The aim is to find the pressure that gives NbWMo2Se8 (P3m1) a mean nearest-neighbour distance of 2.5185 Å, to within 0.0020 Å. We run calculations with GFN1-xTB in tblite 0.8.0 to find it. Only the following settings are possible for the runs: 0, 2, 4, 6 and 8 GPa.

The first result, at 2 GPa, is 2.5383 Å.

The result was too high, so the setting had to change. From physics, pressure usually brings the atoms closer together. This points to 6 GPa, which gave 2.5186 Å.

That is close enough to the target of 2.5185 Å. The search stops here.